We looked for the strain along [110] under uniaxial stress that brings the volume per atom of CdGeAs2 (I-42d) to 25.166 Å³ (tolerance 0.009 Å³), calculating with MACE-MPA-0+D3(BJ) in MACE. The settings open to us are limited to -3, -1.5, 0, +1.5 and +3 %.

Starting at 0 %, we obtain 25.304 Å³. So far the result is too high, and stretching a crystal usually gives it more volume. That points to −3 %, which gives 25.168 Å³. That meets the tolerance, and the search finishes after two runs.